The question here is at which biaxial strain in the (001) plane the effective hole mass of W3MoTe2S6 (Pm) reaches 0.86 mₑ, within 0.01 mₑ. We answer it with r2SCAN+D3(BJ) calculations in GPAW. The available settings are limited to -0.75, 0, +0.75 and +1.5 %.

The first calculation is done at +1.5 %. It comes out at 0.77 mₑ.

The value from the first run, made at one end of the range of settings, is too low. The remaining candidates all lie on one side of it. Taking 0 % next, we get 0.87 mₑ.

This lies within the tolerance around the target of 0.86 mₑ, and the search stops after two runs.